The target for TaSiGe (I4mm) is a density of 10.02 g/cm³, within 0.02 g/cm³. The setting to find is the strain along [110] under uniaxial stress, and PBE calculations in SIESTA 5.4.2 are used for it. Keep in mind that runs are restricted to -2, -1, 0, +1 and +2 %.

We start at 0 % and get 9.95 g/cm³. We are too low at the moment. Since stretching a crystal usually lowers its density, -1 % is the sensible next step. It comes out at 10.02 g/cm³. Good enough. The search is finished.